The task here is to pick out, from 14 iridium-doped crystals, one with a substitution energy of 0.692 eV to within 0.040 eV. The substitution energy is calculated one crystal after another, using PET-OMat-S in UPET. For each candidate, the change in volume per atom from earlier calculations is as follows.

\begin{tabular}{lrrr}
\hline
candidate & crystal structure & defect & change in volume (\%) \\
\hline
Rh & fcc & Ir-doped, cell of 27 atoms & 0.109 \\
Li4RhH4 & I4/m & Ir-doped, cell of 36 atoms & 0.411 \\
KPt2Se3 & R-3m & Ir-doped, cell of 24 atoms & -0.010 \\
In2S3 & R-3c & Ir-doped, cell of 30 atoms & -2.571 \\
Ru4Si3Ge & R3 & Ir-doped, cell of 32 atoms & 0.264 \\
TaNbRu6 & P4/mmm & Ir-doped, cell of 32 atoms & 0.094 \\
PtAs2 & Pa-3 & Ir-doped, cell of 24 atoms & -0.574 \\
TiPtGe & half-Heusler & Ir-doped, cell of 24 atoms & 0.032 \\
Li2GaRh & F-43m & Ir-doped, cell of 32 atoms & -0.027 \\
Al3NiPt & P3m1 & Ir-doped, cell of 30 atoms & -0.149 \\
GaHg2PtPb2 & R-3m & Ir-doped, cell of 24 atoms & -0.564 \\
Zr2InPd2Sb & I-42d & Ir-doped, cell of 24 atoms & 0.028 \\
TaRuSb & half-Heusler & Ir-doped, cell of 24 atoms & 0.334 \\
Al3CoNiPt & C2/m & Ir-doped, cell of 24 atoms & -0.615 \\
\hline
\end{tabular}

Earlier results for iridium-doped crystals show that those with a larger change in volume per atom mostly have a lower substitution energy. That guides which candidate to try. Ir-doped Li4RhH4 goes first and comes out at −0.041 eV. The result is below the target, so the next candidate should have a smaller change in volume per atom. Ir-doped Al3CoNiPt has −0.615 % and comes out at 0.078 eV. Too low. Going to a smaller change in volume per atom, I picked Ir-doped In2S3 (−2.571 %), which gives 0.684 eV. So this crystal is the one, and no further candidates need checking.